## Matching a target product of resistivity and mean free path within a set of crystals with the bcc structure

Which of 10 crystals with the bcc structure has a product of resistivity and mean free path of 3.1 ×10⁻¹⁶ Ω m², within 0.5 ×10⁻¹⁶ Ω m²? We calculate the product of resistivity and mean free path with PBEsol in the unnamed code, one candidate at a time.

The table below lists the volume per atom for each candidate, taken from earlier calculations.

```
candidate  volume per atom (Å³)
Na                       36.288
Re                       14.689
Sn                       26.022
Ca                       40.382
Hf                       21.238
V                        12.958
Nb                       17.491
Ta                       17.643
Rh                       13.899
Rb                       86.170
```

Earlier results tell us something useful here: among crystals with the bcc structure, the product of resistivity and mean free path is mostly larger when the volume per atom is larger. The choice of candidates follows this trend. For Rh, our first candidate, the calculation gives 3.8 ×10⁻¹⁶ Ω m². Too high. Next is V, whose volume per atom is smaller, at 12.958 Å³. Its result is 3.4 ×10⁻¹⁶ Ω m². This is within the tolerance, so this crystal is the one we were looking for.